### Setting the mean nearest-neighbour distance of Co2RuSi6 (P-3m1) by means of biaxial strain in the (11-20) plane

The target is a mean nearest-neighbour distance of 2.260 Å for Co2RuSi6 (P-3m1), with a tolerance of 0.001 Å. The setting varied is the biaxial strain in the (11-20) plane. Each run uses LDA in the unnamed code. Calculations are available only at -1, 0, +1 and +2 %.

The first run is at 0 %. It gives 2.271 Å.

A result that is too high calls for a change of setting. The change is chosen because stretching a crystal usually moves its atoms apart. -1 % is taken next. It yields 2.260 Å.

The target of 2.260 Å is reached within the tolerance. The search ends after two runs.